The question is at which strain along [001] under uniaxial stress the volume per atom of Li2O (antifluorite) reaches 8.08 Å³, within 0.02 Å³. I answer it with r2SCAN calculations in the unnamed code. My runs are limited to 0, +1.5, +3 and +4.5 %.

A first calculation at 0 % yields 7.97 Å³. Status: the value is too low. From physics, stretching a crystal usually gives it more volume. I therefore ran +3 % next, which returned 8.17 Å³. A linear estimate from the last two points puts the target near +1.7 %. I ran the closest setting, +1.5 %, and got 8.07 Å³. The result is within tolerance of the target, so no further runs are needed. Total: three runs.